Choosing share of Cl replaced by Br to set the formation energy of Cs2SnCl6 (Fm-3m)

Using r2SCAN in GPAW, I look for the share of Cl replaced by Br at which Cs2SnCl6 (Fm-3m) reaches a formation energy of -1.582 eV/atom, within 0.010 eV/atom. Available settings: 0, 33.3, 66.7, 83.3 and 100 %. Calculations at other settings are not possible.

The first run, at 33.3 %, gives -1.728 eV/atom.

The value is below the target. To find the direction, I run a second point at 66.7 %, which gives -1.653 eV/atom.

Drawing a straight line through the last two results puts the target near 98 %. At 100 %, the nearest setting, I obtain -1.584 eV/atom.

This meets the target within the tolerance, which ends the search after three runs.